## Biaxial strain in the (001) plane required for a target strain normal to the plane in HfTi2N3 (C2/m)

At which biaxial strain in the (001) plane does the strain normal to the plane of HfTi2N3 (C2/m) reach 1.0 %, within 0.2 %? This is answered with PBEsol calculations in VASP. The available settings are limited to -3, -1.5, +1.5 and +3 %.

Run 1 at +3 % yields -1.9 %. The last result was too low. Given that a crystal that is stretched in a plane usually gets thinner across it, -1.5 % is chosen next. It yields 1.0 %. The target was 1.0 %. This result is within tolerance, and the search stops here.